### Share of Zn replaced by Mg and the effective electron mass of Zn3Be2O5 (Imm2)

This part of the data set records a search for the share of Zn replaced by Mg that brings the effective electron mass of Zn3Be2O5 (Imm2) to 0.352 mₑ, to within 0.004 mₑ, using calculations with PBEsol in Quantum ESPRESSO 7.5. The settings available for runs are 0, 33.3, 66.7 and 100 %, and each run uses exactly one of them.

The search begins at 100 %, where the result is 0.397 mₑ. The search began at one end of the settings, where the result turned out too high. Only one direction was left open after that, and the following run, at 66.7 %, gave 0.396 mₑ. Since the last change helped but did not go far enough, the next calculation is placed at 33.3 %, beyond the previous setting. It gives 0.354 mₑ. With this the search was complete, since the result is within the tolerance.